### Candidates among crystals of two elements with a prescribed volume per atom

Which of 17 crystals of two elements has a volume per atom of 20.26 Å³, within 0.50 Å³? Candidates were calculated one after another with PBEsol+D3 in GPAW 26.7.0. Known values of the mean atomic mass for all candidates are given in the following table.

| candidate | mean atomic mass (u) |
|---|---|
| Al3Cu (Cu3Au type) | 36.1 |
| Ni3Pt (Cu3Au type) | 92.8 |
| Ti2O (CdI2 type) | 37.2 |
| Ni3Ge (Cu3Au type) | 62.2 |
| PtSe2 (CdI2 type) | 117.7 |
| HfC (rock salt) | 95.3 |
| CaC2 (I4/mmm) | 21.4 |
| AlAu (CsCl type) | 112.0 |
| LiF (rock salt) | 13.0 |
| BN (wurtzite) | 12.4 |
| SiO2 (rutile) | 20.0 |
| TaN (rock salt) | 97.5 |
| VSe2 (CdI2 type) | 69.6 |
| HgTe (Cmcm) | 164.1 |
| NbCo2 (cubic Laves) | 70.3 |
| TiRh (CsCl type) | 75.4 |
| PdTe (NiAs type) | 117.0 |

Earlier results for crystals of two elements show that those with a higher mean atomic mass mostly have a larger volume per atom, and this trend guided the choice of candidates. For TaN, the first candidate, the calculated volume per atom is 10.29 Å³. Being too low, the value calls for a higher mean atomic mass. For HgTe, with 164.1 u, the result is 26.01 Å³. Being too high, the value calls for a lower mean atomic mass. For PdTe, with 117.0 u, the result is 20.38 Å³. Since its value matches the target of 20.26 Å³ within the tolerance, this crystal is the one that was looked for.